Here the goal is a minimum direct gap of 2.315 eV for AlP (zinc blende), within 0.040 eV, and the setting to vary is thickness of a film with (110) faces. All runs use PBEsol in ABINIT. The available runs are at 3.9, 7.7, 11.6 and 15.5 Å, and computing at any other setting was not possible.

At 11.6 Å, the first calculation comes out at 1.593 eV. To see which way to go from a value that is too low, a second run at 3.9 Å is needed. It gives 2.339 eV. Close enough: the result is within tolerance, and two runs were needed in total.